Among 16 crystals that contain zinc, one with a minimum direct gap of 3.586 eV, within 0.100 eV, was to be found. Candidates were calculated one at a time with PBEsol in VASP 6.6.1.

The volume per atom of each candidate is known from earlier calculations and is listed below.

```json
[
  {"candidate": "MgZn4O5 (R3m)", "volume per atom (Å³)": 11.849},
  {"candidate": "Zn4AlInO7 (P6_3/mmc)", "volume per atom (Å³)": 11.550},
  {"candidate": "ZnHg2PbTe4 (R3m)", "volume per atom (Å³)": 35.302},
  {"candidate": "Zn4PbTe5 (R3m)", "volume per atom (Å³)": 30.801},
  {"candidate": "ZnCdB4H16 (Cmm2)", "volume per atom (Å³)": 8.418},
  {"candidate": "ZnCd2HgSe4 (Pm)", "volume per atom (Å³)": 26.869},
  {"candidate": "MgZn8CdSe10 (P3m1)", "volume per atom (Å³)": 23.321},
  {"candidate": "Mg5Zn2S7 (Immm)", "volume per atom (Å³)": 16.929},
  {"candidate": "Zn5Se2S3 (I-4m2)", "volume per atom (Å³)": 20.462},
  {"candidate": "Mg3Ti2ZnSi2O12 (P1)", "volume per atom (Å³)": 10.882},
  {"candidate": "Zn6Cd2TeSeS6 (Pm)", "volume per atom (Å³)": 22.023},
  {"candidate": "ZnAu2SiSe2S2 (C2)", "volume per atom (Å³)": 21.635},
  {"candidate": "ZnWPb2O6 (Fm-3m)", "volume per atom (Å³)": 12.699},
  {"candidate": "Sc2ZnSnO6 (P-6m2)", "volume per atom (Å³)": 12.046},
  {"candidate": "MgZnSi2O6 (R3)", "volume per atom (Å³)": 8.937},
  {"candidate": "HfZn4SnO8 (P2/m)", "volume per atom (Å³)": 11.609}
]
```

Earlier results for crystals that contain zinc show that those with a larger volume per atom mostly have a smaller minimum direct gap, and this was used to guide the choice of candidates.

The first candidate taken was MgZn4O5, and its minimum direct gap came out as 0.896 eV.

To bring the result up, ZnCdB4H16 was taken next, as its volume per atom of 8.418 Å³ is smaller. It gave 3.617 eV.

This lies within the tolerance, and the search was stopped after two runs, with this crystal as the result.